Search over pressure for a target mean nearest-neighbour distance in Li4ZnCd3As4 (P-43m)

We asked at which pressure the mean nearest-neighbour distance of Li4ZnCd3As4 (P-43m) reaches 2.61 Å, to within 0.01 Å, and answered this with PBE calculations in VASP. The setting can take only the values 0, 2, 4 and 6 GPa, and no other values were available for the calculations.

Starting at 0 GPa, we obtain 2.67 Å.

At this point the value is too high. It is known that pressure usually brings the atoms closer together. Following this, we chose 2 GPa, which gives 2.64 Å.

A straight line through the last two runs reaches the target at about 4.0 GPa. The nearest available setting is 4 GPa, which gives 2.61 Å.

This is within the tolerance, so the search is complete.